The search looks among 9 crystals of space group P4/mmm for one with an effective electron mass of 0.26 mₑ, within 0.01 mₑ. Candidates are calculated one by one with PBEsol in CP2K. The table lists the band gap of each candidate from earlier calculations.

| candidate | band gap (eV) |
|---|---|
| LaYGa2O6 | 2.864 |
| SrSc2HfO6 | 1.700 |
| BaSc2HfO6 | 1.594 |
| SrMgBr4 | 1.784 |
| CaSc2HfO6 | 1.724 |
| RbHf2InO6 | 1.377 |
| HfTiGe2O6 | 1.245 |
| Cs2SnPbCl6 | 1.122 |
| CeSnO4 | 0.331 |

Among crystals of space group P4/mmm, a larger band gap has mostly gone with a larger effective electron mass in earlier results. The search uses this to pick the next candidate.

A first calculation for CeSnO4 yields 0.22 mₑ.

Too low, so the search moves to a larger band gap. Cs2SnPbCl6, with 1.122 eV, gives 0.21 mₑ.

Against expectation, Cs2SnPbCl6 gives a value further from the target. The band gap is not the whole story, and further candidates follow. With the value too low, the next candidate is RbHf2InO6, with a larger band gap (1.377 eV). It yields 0.43 mₑ.

A straight line through the last two results puts the target at a band gap of about 1.180 eV. HfTiGe2O6 comes nearest among those left, at 1.245 eV, and gives 0.26 mₑ.

This crystal satisfies the target, and no further candidates are needed.